At what biaxial strain in the (0001) plane does the volume per atom of Bi2Sb2Te5Se (R3m) reach 31.64 Å³, within 0.03 Å³? Calculations with MACE-MPA-0+D3(BJ) in MACE are used to answer this. Runs can be performed only at -2.25, -1.5, -0.75 and 0 %.

The search begins at -2.25 %, which gives 31.24 Å³. The search has so far produced a value that is too low. Because stretching a crystal usually gives it more volume, it proceeds to -0.75 %, where the result is 31.65 Å³. This falls within the tolerance of the target, so the search ends. An interpolation between the runs places the exact value of 31.64 Å³ at about -0.787 %.